To find the pressure that gives TiSnPb2O6 (P4mm) a volume per atom of 13.00 Å³ (within 0.04 Å³), I ran VASP 6.6.1 with PBEsol at several settings. We can only run it at 0, 3, 6 and 12 GPa.

I started at 3 GPa. That gave 12.76 Å³. The value is too low. From physics, pressure lowers the volume per atom. So the next run uses 0 GPa. The result is 13.03 Å³. So 0 GPa does it, with 13.03 Å³. In total I needed two runs.